The aim was a mean nearest-neighbour distance of 2.213 Å for Sr2HfSnO6 (P4/mmm), with a tolerance of 0.001 Å, reached by varying the pressure. All runs were done in CP2K 2026.2 at the PBE level. Runs were available for 0, 1.5, 3 and 4.5 GPa, and only for these.

The search began at 4.5 GPa, which gave 2.206 Å. The result up to this point was too low, and pressure usually brings the atoms closer together. The search accordingly moved to 3 GPa, where the value was 2.213 Å. With this the target of 2.213 Å was met within the tolerance, and the search stopped.